### Setting the density of Si3Ge (R3m) by means of biaxial strain in the (0001) plane

The density of Si3Ge (R3m) depends on the biaxial strain in the (0001) plane. The aim is a value of 3.046 g/cm³, within 0.010 g/cm³. The runs use PBEsol in GPAW. Calculations are available only at -2, -1, 0, +1 and +2 %.

A first calculation at 0 % yields 3.136 g/cm³. A result that is too high calls for a change of setting. The change is chosen because stretching a crystal usually lowers its density. +1 % is taken next. It yields 3.087 g/cm³. A linear estimate from the last two runs puts the target near +1.8 %. The closest setting that can be used is +2 %. The run there gives 3.040 g/cm³. This is within the tolerance. The search ends here.

Below, each run appears as one row. The rows follow the order in which the runs were made.

| strain (%) | density (g/cm³) |
|---|---|
| 0 | 3.136 |
| 1 | 3.087 |
| 2 | 3.040 |